Finding the share of P replaced by N at which BP (zinc blende) reaches a target volume per atom

The goal is a volume per atom of 11.7 Å³ for BP (zinc blende), within 0.3 Å³, by adjusting the share of P replaced by N. The runs below were done with PBEsol in VASP. Only the following settings can be run: 0, 25, 50, 75 and 100 %.

I started at 100 %, which gives 5.9 Å³. At an end of the range, the first value was too low. There is nothing further out to try, so the search steps inward to 50 %, where the value is 8.6 Å³. That moved in the right direction but not far enough. Going further, to 25 %, gives 10.0 Å³. The result moved toward the target but did not reach it. A run further along, at 0 %, gives 11.6 Å³. That falls within the tolerance around the target, which ends the search.